This section shows how the strain along [0001] under uniaxial stress needed for a volume per atom of 9.15 Å³ in NaCoO2 (R-3m) can be found by calculation. We accept a deviation of 0.02 Å³ and use PBEsol in VASP. Only the settings -4.5, -3, -1.5 and 0 % are available for the calculations.

At 0 %, the calculated value is 9.27 Å³. The current value is too high. From physics we expect the following: stretching a crystal usually gives it more volume. Following this, we continue with -3 % and obtain 9.10 Å³. A linear estimate from the last two runs places the target near -2.1 %. The closest setting we can use is -1.5 %, and there the result is 9.19 Å³. No available setting gives a result within the tolerance. The neighbouring settings -3 % and -1.5 % give results on either side of the target of 9.15 Å³, yet both miss it. Of these, -1.5 % comes closest, with 9.19 Å³. Interpolating linearly between them, we would expect the target at about -2.2 %.